For CdPbS2O6 (Pm) we are looking for the strain along [001] under uniaxial stress that gives a volume per atom of 13.60 Å³, with a tolerance of 0.01 Å³. The calculations use PET-OMAD-S in UPET. The list of possible settings is short: 0, +1, +2 and +3 %. Nothing outside that list can be run.

We begin at 0 %, which gives 13.45 Å³. The result is too low. It helps to recall that stretching a crystal usually gives it more volume. Following that, we try +2 %, which gives 13.55 Å³. A straight line through the two most recent points crosses the target at about +3.0 %. Running at the nearest setting, +3 %, gives 13.61 Å³. That falls within the tolerance, so we are done.

To keep track, this is the full list of runs, in the order they were done.

```
strain (%)  volume per atom (Å³)
0                          13.45
2                          13.55
3                          13.61
```